Searching crystals that contain cerium for a target density of states near the Fermi level

This search goes through 13 crystals that contain cerium to find one with a density of states near the Fermi level of 2.57 states/eV per atom within 0.09 states/eV per atom. Candidates are calculated one by one using PBEsol in VASP.

From earlier calculations we already know the volume per atom of every candidate. The values are collected here:

| candidate | volume per atom (Å³) |
|---|---|
| Ce2ZnCu3 (Cm) | 17.71 |
| Li2Ce (cubic Laves) | 22.30 |
| Ba2CeMoS6 (P4/mmm) | 25.12 |
| CeAlSi (I4_1md) | 20.82 |
| CeFeCoGe2 (I-4m2) | 15.73 |
| CeCu2Si2 (I4/mmm) | 15.79 |
| Ce2SO2 (P-3m1) | 17.61 |
| KCeCo2O6 (P4/mmm) | 10.53 |
| CePt (CsCl type) | 21.54 |
| Ba2CeRuO6 (Fm-3m) | 14.73 |
| CeFeRu (Imma) | 16.10 |
| CeMnSbO (P4/nmm) | 17.72 |
| Ce2AlFeO6 (Fm-3m) | 10.36 |

Earlier results for crystals that contain cerium show that those with a larger volume per atom mostly have a higher density of states near the Fermi level. We use this to guide the choice.

First we calculate Ce2ZnCu3 and get 1.39 states/eV per atom. That is too low, so we move to a crystal with a larger volume per atom: Li2Ce, at 22.30 Å³. It gives 2.57 states/eV per atom. This is the crystal we were looking for, so the search stops here.